One of 13 crystals of space group P-3m1 that contain fluorine with a formation energy of −2.87 eV/atom, within a tolerance of 0.02 eV/atom, is sought. The candidates are calculated in turn with PBE+U, using VASP 6.6.1. The candidates are listed below together with their mean atomic mass, which is already known.

| candidate | mean atomic mass (u) |
|---|---|
| K6TiV2F18 | 26.9 |
| V2FeF9 | 27.4 |
| VFe2F9 | 27.8 |
| Li6VCr2F18 | 19.9 |
| Li6TiCr2F18 | 19.8 |
| Na6TiMn2F18 | 23.6 |
| K6TiMn2F18 | 27.2 |
| K3NaCo2F8 | 29.3 |
| Li6MnCr2F18 | 20.1 |
| Li6Ti2VF18 | 19.6 |
| Rb2MnInF6 | 45.5 |
| Li6Ti2CrF18 | 19.7 |
| Li6TiMn2F18 | 20.0 |

Among crystals of space group P-3m1 that contain fluorine, earlier results indicate that the formation energy is mostly higher where the mean atomic mass is higher. The candidates are selected with this in mind. The first candidate is Li6TiCr2F18, for which a formation energy of −3.12 eV/atom is obtained. To raise the result, a crystal with a higher mean atomic mass is required, and VFe2F9, with 27.8 u, is selected. It gives −2.86 eV/atom. With this, the crystal that was sought has been found.